Calculations with PBEsol in the unnamed plane-wave code are used to find the strain along [0001] under uniaxial stress at which Sr2N (R-3m) has a density of 3.64 g/cm³, to within 0.01 g/cm³. The choice is limited to 0, +0.8, +1.6 and +2.4 %, because runs were possible only at these settings.

Starting at 0 % gives a value of 3.67 g/cm³.

Up to this point the value was too high. It is known that stretching a crystal usually lowers its density, so the search moved to +0.8 % and obtained 3.64 g/cm³. The difference from the target is within the tolerance, and the search was complete after two runs.